Goal: find the thickness of a film with (11-20) faces at which ZnCdSe2 (R3m) has an ionisation energy of 6.091 eV, within 0.007 eV. We use r2SCAN calculations in the unnamed plane-wave code. The crystal structures were relaxed with PBE before these calculations. Values are available at 4.2, 8.4, 12.6 and 16.8 Å. Other settings have no entries.

The first run, at 16.8 Å, gives 5.954 eV.

At the end setting of the first run, the value was too low. So the search can only move one way. 8.4 Å comes next, with a result of 6.035 eV.

The direction is right, but the step was too small. A run at 4.2 Å gives 6.090 eV.

This is close enough to 6.091 eV. The search is complete.